The task: find the strain along [010] under uniaxial stress at which HfTiO4 (Cm) has a band gap of 3.091 eV, within 0.005 eV. We calculate with PBE in the unnamed code. Here the calculation accepts only a few settings, namely -2, -1, 0, +1 and +2 %.

The first run, at -2 %, gives 3.106 eV. Our first choice is the setting at one end of the range, and the result is too high. Only one side is left to search. We continue with 0 %, which gives 3.067 eV. A straight line through the last two runs reaches the target at about -1.2 %. The nearest available setting is -1 %, which gives 3.089 eV. We are now within the tolerance, so no further run is needed. The search takes three runs in total.